We are looking for a crystal with a mean nearest-neighbour distance of 2.468 Å, give or take 0.040 Å, among 12 crystals of space group R-3m. Each candidate is calculated in turn with r2SCAN, using GPAW. The mean atomic mass of every candidate is already known and is listed below.

| candidate | mean atomic mass (u) |
|---|---|
| Ba2BrN | 92 |
| Pb2TeS | 144 |
| TlBiTe2 | 167 |
| AlCu6Ir | 75 |
| TlBiS2 | 119 |
| LaTlSe2 | 125 |
| TiNbC2 | 41 |
| Cs2O | 94 |
| PtGeO2 | 75 |
| TlBiSe2 | 143 |
| RhAgO2 | 61 |
| TiTaAl3Co3 | 61 |

Earlier results for crystals of space group R-3m show that those with a higher mean atomic mass mostly have a larger mean nearest-neighbour distance, which guides the choice here.

1. A first run on Ba2BrN returns a mean nearest-neighbour distance of 2.977 Å.
2. That is too high, so a crystal with a lower mean atomic mass is next: TiNbC2, whose mean atomic mass is 41 u. It gives 2.197 Å.
3. That is too low, so a crystal with a higher mean atomic mass is next: RhAgO2, whose mean atomic mass is 61 u. It gives 2.196 Å.
4. Against expectation, RhAgO2 lands further from the target. Mean atomic mass is evidently not the only factor, and the search continues. Since that is too low, AlCu6Ir is run next for its higher mean atomic mass (75 u). It gives 2.490 Å.

This is within tolerance, so the answer is AlCu6Ir, with 2.490 Å against a target of 2.468 Å. In all, four runs were needed.